Which of 8 crystals of space group I4/mcm has a density of states near the Fermi level of 1.36 states/eV per atom, to within 0.02 states/eV per atom? Candidates are calculated one after another with r2SCAN+SOC in the unnamed plane-wave code. For each candidate, the mean nearest-neighbour distance is available from earlier work and appears in the table below.

```
candidate	mean nearest-neighbour distance (Å)
Th2Sn	3.2558
Th2Si	3.0900
Th2Ge	3.1247
Zr2Ni	2.7077
Hf2Ni	2.6806
Th2Al	3.1144
Th2Cu	3.0161
Ti2Ni	2.5260
```

For crystals of space group I4/mcm, previous results show a tendency for the density of states near the Fermi level to be lower where the mean nearest-neighbour distance is larger. This is used to guide the search.

1. For the first candidate, Th2Al, the calculation yields 0.91 states/eV per atom.
2. This lies below the target. With its smaller mean nearest-neighbour distance of 2.6806 Å, Hf2Ni is calculated next and gives 0.86 states/eV per atom.
3. The result for Hf2Ni moved away from the target, contrary to the rule of thumb, which shows that the mean nearest-neighbour distance alone does not decide the outcome. The search continues. With the value too low, Ti2Ni is chosen next for its smaller mean nearest-neighbour distance of 2.5260 Å. The calculation returns 1.35 states/eV per atom.

This is close enough to the target of 1.36 states/eV per atom, and the search concludes with this crystal after three runs.